Among 8 crystals of space group Cmcm that contain oxygen, the one with a shear modulus of 15.96 GPa, within 1.00 GPa, was sought. The shear modulus was calculated for one candidate at a time at the MACE-MPA-0 level with MACE.

Values of the formation energy are available from earlier calculations for all candidates and are collected in the following table.

| candidate | formation energy (eV/atom) |
|---|---|
| BaZr2SnO6 | -2.960 |
| CaSeO4 | -1.818 |
| MgHf2O5 | -3.485 |
| Li4SiO4 | -2.472 |
| CdIrO3 | -0.941 |
| Na2TeO4 | -1.502 |
| GdYCuO4 | -2.796 |
| Y2ZrO5 | -3.651 |

Among crystals of space group Cmcm that contain oxygen, a higher formation energy has been found in earlier results to go mostly with a lower shear modulus, and the selection was guided accordingly. Initially, Li4SiO4 was calculated, and its shear modulus was found to be 53.91 GPa. As the value was too high, Na2TeO4 was taken next because of its higher formation energy of -1.502 eV/atom. A value of 16.08 GPa was obtained. This crystal is therefore the one that was sought, and the search was ended.